We want the biaxial strain in the (001) plane at which AuBr (I4_1/amd) has a minimum direct gap of 1.65 eV. A tolerance of 0.01 eV is allowed. The runs use optB88-vdW in CP2K. The available settings are -1.5, 0, +1.5 and +3 %. No other values can be run.

The first run is at 0 %. It gives 1.68 eV. This is too high. One run does not show which way to go. So a second run is made at +3 %. It gives 1.62 eV. The last two runs define a straight line. It meets the target at roughly +1.5 %. At +1.5 %, the nearest setting, we get 1.65 eV. Close enough. The search stops after three runs.